The aim is to find, among 10 sheets that contain selenium, a crystal whose electron affinity is 3.90 eV within 0.07 eV. We use rSCAN in VASP and calculate one candidate at a time.

The table below lists the band gap of each candidate, taken from earlier calculations.

```
candidate	band gap (eV)
MoSe2	1.53
WMoSe4	1.56
InSe	1.90
SnSeS	1.20
ZrSe2	1.07
WMoSe2S2	1.68
SnSe2	1.12
GaSe	2.38
BiSb3Te3Se3	0.72
WSe2	1.64
```

The choice is guided by a trend seen in earlier results for sheets that contain selenium: a larger band gap mostly means a smaller electron affinity. The first candidate is MoSe2, and its electron affinity comes out as 4.08 eV. The result is above the target. Next is WSe2, with a larger band gap of 1.64 eV, which gives 3.72 eV. A straight line through the last two results puts the target at a band gap of about 1.58 eV. Of the crystals left, WMoSe4 comes nearest, at 1.56 eV, and gives 3.93 eV. This is the crystal we were after, which ends the search after three runs.